# Tuning the density of KTlO (C2/m) by strain along [100] under uniaxial stress

The question addressed here is at which strain along [100] under uniaxial stress the density of KTlO (C2/m) comes to 6.28 g/cm³ within 0.01 g/cm³. Calculations with PBEsol in VASP provide the answer. Calculations are available only at the settings -0.8, 0, +0.8 and +1.6 %.

Starting at 0 %, the calculation returns 6.25 g/cm³.

It is known that stretching a crystal usually lowers its density. As the result so far is too low, the search moves to −0.8 %, where the value is 6.28 g/cm³. The result therefore matches the target of 6.28 g/cm³ within the tolerance, and no further runs are needed.